Which of 12 crystals of space group Cc has a minimum direct gap of 2.30 eV, within 0.10 eV? We calculate the minimum direct gap candidate by candidate with HSE06@PBE in GPAW 26.7.0. The crystal structures stem from an earlier relaxation with r2SCAN.

Each candidate comes with a known mean atomic mass, as listed here:

```json
[
  {"candidate": "WSnO5", "mean atomic mass (u)": 55},
  {"candidate": "MgZn3O4", "mean atomic mass (u)": 36},
  {"candidate": "AlGaO3", "mean atomic mass (u)": 29},
  {"candidate": "SiGeO4", "mean atomic mass (u)": 27},
  {"candidate": "AgHgSbS3", "mean atomic mass (u)": 88},
  {"candidate": "GeO2", "mean atomic mass (u)": 35},
  {"candidate": "AgHgPS3", "mean atomic mass (u)": 73},
  {"candidate": "AlB2N3", "mean atomic mass (u)": 15},
  {"candidate": "SiGeSnO6", "mean atomic mass (u)": 35},
  {"candidate": "YMg2NbO6", "mean atomic mass (u)": 33},
  {"candidate": "Si5GeP8", "mean atomic mass (u)": 33},
  {"candidate": "SiGeN2O", "mean atomic mass (u)": 29}
]
```

Among crystals of space group Cc, a higher mean atomic mass has mostly gone together with a smaller minimum direct gap in earlier results, and the search makes use of this. We start with SiGeN2O. The calculation gives 5.50 eV. This is too high, so we take a crystal with a higher mean atomic mass next: AgHgPS3, whose mean atomic mass is 73 u. It gives 2.25 eV. That is within the tolerance, so the search has found its crystal.